**Adjusting biaxial strain in the (001) plane to reach a set volume per atom for LaTaO4 (Cmc2_1)**

Calculations with PET-MAD-S 1.6+D3(BJ) in UPET are used to find the biaxial strain in the (001) plane at which the volume per atom of LaTaO4 (Cmc2_1) equals 13.613 Å³ to within 0.010 Å³. The search is confined to 0, +0.5, +1 and +1.5 %, since runs are possible at these settings only.

Run 1 at 0 %: 13.478 Å³. The result so far is too low, and stretching a crystal usually gives it more volume. On that basis the search continues with +1 %, which returns 13.619 Å³. This agrees with the target within tolerance, which ends the search. Exactly 13.613 Å³ would correspond to about +0.957 %, by interpolation between runs.